Adjusting share of C replaced by Si to reach a chosen volume per atom in C (diamond)

Target: a volume per atom of 15.5 Å³ for C (diamond), within 0.7 Å³. To get there, the share of C replaced by Si is changed and each run is calculated in LAMMPS with MEAM. We can set up runs at 0, 50, 75 and 100 % and at no other setting.

First run at 100 %: 20.0 Å³. Too high on the first run, which already used an extreme setting. The remaining choices all lie on one side. Trying 50 %: 10.4 Å³. Drawing a straight line through the two latest results points to roughly 77 %. At 75 %, the nearest setting, the value is 15.2 Å³. That is within the tolerance of the target, so the search stops here.